Locating the biaxial strain in the (001) plane at which ZnTl2GeSe4 (I-42m) reached the desired effective hole mass

We sought the biaxial strain in the (001) plane at which ZnTl2GeSe4 (I-42m) had an effective hole mass of 0.472 mₑ, within 0.010 mₑ, and answered the question with GLLB-SC in GPAW. All structures used here had first been relaxed with PBEsol. Only the settings -2, -1, 0, +1 and +2 % were open to calculation.

The first run, at 0 %, gave 0.548 mₑ. The value was too high. Since one run alone did not indicate the direction, a second one followed at +1 %, giving 0.599 mₑ. The previous step had been in the wrong direction. A run on the opposite side, at -2 %, gave 0.466 mₑ. It fell within the tolerance, so the search stopped at this point. Exactly 0.472 mₑ would have required a setting of about -1.85 %, as interpolated between the runs.